Suppose we need NbMoN2 (P-6m2) with a volume per atom of 10.17 Å³, within 0.03 Å³. Which pressure achieves this? Calculations with MACE-MPA-0 in MACE 0.3.16 will tell. Calculations are available only at the following settings: 0, 5, 10, 15 and 20 GPa.

We begin at 0 GPa and obtain 10.57 Å³. So far the result is too high. We know that pressure lowers the volume per atom. Following that, the next run uses 5 GPa and yields 10.42 Å³. From a linear estimate based on the last two results, the target lies near 13.3 GPa. At 15 GPa, the closest setting, the result is 10.15 Å³. Here the result meets the target within the tolerance, and the search is complete after three runs.